Calculations with r2SCAN in VASP were used to find the biaxial strain in the (001) plane at which PtMo3 (Pm-3n) has a density of states near the Fermi level of 1.046 states/eV per atom, within 0.004 states/eV per atom. No setting other than -2, -1, 0, +1 and +2 % is accessible to the calculations.

The initial run at 0 % resulted in 1.027 states/eV per atom.

The result fell short of the target. A second run at −1 % was needed to see which way to move, and it gave 0.997 states/eV per atom.

A linear estimate from the last two runs places the target near +0.6 %. We used the nearest available setting, +1 %, and obtained 1.044 states/eV per atom.

This lies within the tolerance of the target value. No further runs are needed.